Here, 8 crystals of space group C222 are candidates, and the task is to find one whose minimum direct gap is 2.20 eV, within 0.10 eV. Minimum direct gap is calculated for each in turn with PBE in VASP. For the candidates, earlier calculations provide the mean nearest-neighbour distance listed here.

```
candidate,mean nearest-neighbour distance (Å)
Zn6Te4SeS,2.547
ZrGe2O6,1.776
AlGa2P3,2.381
Ti2GeO6,1.784
Hf3TiO8,2.017
ZrSi2O6,1.667
Ge2SnO6,1.773
ZrC2O6,1.446
```

Earlier results for crystals of space group C222 show that those with a larger mean nearest-neighbour distance mostly have a smaller minimum direct gap, and this guides the choice. The search begins with ZrSi2O6, which gives 5.27 eV. Too high. Next comes Zn6Te4SeS, whose mean nearest-neighbour distance is larger at 2.547 Å, and it gives 0.95 eV. Using a straight line through the last two results, the target mean nearest-neighbour distance is about 2.292 Å. Among the remaining candidates AlGa2P3 is closest, at 2.381 Å, and yields 1.71 eV. Too low. Next comes Hf3TiO8, whose mean nearest-neighbour distance is smaller at 2.017 Å, and it gives 3.00 eV. Across four runs, the search did not find the wanted crystal. Going by the results and the guiding rule, its mean nearest-neighbour distance ought to be between 2.017 Å and 2.381 Å. None of the untried candidates is in that range. The closest result came from AlGa2P3, at 1.71 eV.